## Target effective electron mass among crystals that contain zinc

Task: find which of 9 crystals that contain zinc has an effective electron mass of 0.092 mₑ within 0.005 mₑ, calculating the effective electron mass with LDA in SIESTA 5.4.2 for one candidate at a time. The crystal structures were relaxed beforehand with HSE06. The table lists the band gap of every candidate, as known from earlier calculations.

```
candidate	structure	band gap (eV)
ZnGa2CdCu2S6	P1	0.51
MgZnSe2	R3m	1.58
Zn2Cd2SeS3	R3m	1.10
ZnAlNO	Pmc2_1	2.16
Zn6Te5S	P31m	1.00
ZnS	P6_3mc	2.03
ZnGeO3	R-3	2.55
Zn3TeS2	Cmc2_1	1.74
Zn6TeS5	P31m	1.70
```

For crystals that contain zinc, earlier results link a larger band gap mostly to a larger effective electron mass. The next candidate is picked accordingly.

Zn6TeS5 comes first and yields 0.155 mₑ. Too high, hence Zn6Te5S, with band gap 1.00 eV, which is smaller. It gives 0.095 mₑ. The result meets 0.092 mₑ within the tolerance, and this crystal is the one looked for.